Goal: find the biaxial strain in the (0001) plane at which the band gap of W2Te2SeS (P3m1) equals 1.01 eV to within 0.02 eV. Method: G0W0@PBE calculations in ABINIT. All structures had first been relaxed with r2SCAN+D3(BJ). The properties were then calculated with another method. The available settings are -3, -1.5, 0 and +1.5 %. Values between them cannot be run.

Run 1 is at 0 % and gives 0.95 eV. Too low. A single run does not say which way to change the setting, so the next run is at −3 %. It gives 1.05 eV. A straight line through the last two runs reaches the target at about −1.8 %. The nearest available setting is −1.5 %, and it gives 1.00 eV. This is within the tolerance, so the search ends.